### A wanted minimum direct gap among crystals of space group I-4m2

A minimum direct gap of 0.91 eV is wanted, within 0.10 eV. The candidates are 14 crystals of space group I-4m2. Each is calculated in turn, with revTPSS in VASP. A separate method, r2SCAN, was used earlier to relax the structures.

For each candidate, the mean atomic mass is known in advance. The values are as follows.

| candidate | mean atomic mass (u) |
|---|---|
| Mg5Se2S3 | 37.56 |
| YNbSiGeO8 | 34.21 |
| Al3SbAs2 | 58.76 |
| Cd5Se2S3 | 81.62 |
| ScNbSiGeO8 | 30.55 |
| AlIn2SbAs2 | 88.04 |
| LuSc2AlN4 | 43.49 |
| Zn5Se2S3 | 58.10 |
| Zn5TeSe4 | 77.04 |
| AlIn2SbP2 | 73.39 |
| NbAlSiGeO8 | 29.05 |
| Sc2AlInN4 | 35.97 |
| B7P2N5 | 14.83 |
| Ga3SbAs2 | 80.13 |

It has been found for crystals of space group I-4m2 that, where the mean atomic mass is higher, the minimum direct gap is mostly smaller. This guides the search.

For NbAlSiGeO8, taken first, a minimum direct gap of 3.81 eV is found. Too high a value is found. Next comes Cd5Se2S3, whose mean atomic mass is higher, at 81.62 u. The result is 0.95 eV. This crystal meets the requirement. The search is finished after two runs.